Task: among 10 crystals of space group P-43m, find one with a minimum optical phonon frequency of 82.1 cm⁻¹, within 4.0 cm⁻¹. Method: PET-OMat-S. Program: UPET. One candidate per run.

Table: bulk modulus for each candidate, from earlier calculations.

```
candidate  bulk modulus (GPa)
Al4SbAs3                61.82
Na3CaYS4                38.28
Mg3ZnSe4                47.10
Ge3C5                  201.48
Na3CaYSe4               33.70
Mg4OsN4                127.71
NaAg3Cl4                25.93
Si7Sn                   78.32
Na3CaYTe4               26.19
Mg4TeSe3                41.57
```

For crystals of space group P-43m, earlier results link bulk modulus and minimum optical phonon frequency. A higher bulk modulus mostly comes with a higher minimum optical phonon frequency. The choice below follows this. The search starts with NaAg3Cl4. Result: 23.5 cm⁻¹. Too low. So the next candidate has a higher bulk modulus. This is Si7Sn, at 78.32 GPa. Result: 97.6 cm⁻¹. A linear estimate places the target near a bulk modulus of 67.36 GPa. The next candidate is Al4SbAs3 (61.82 GPa), the closest of those remaining, with a result of 80.2 cm⁻¹. It matches 82.1 cm⁻¹ within the tolerance. The search ends with this crystal.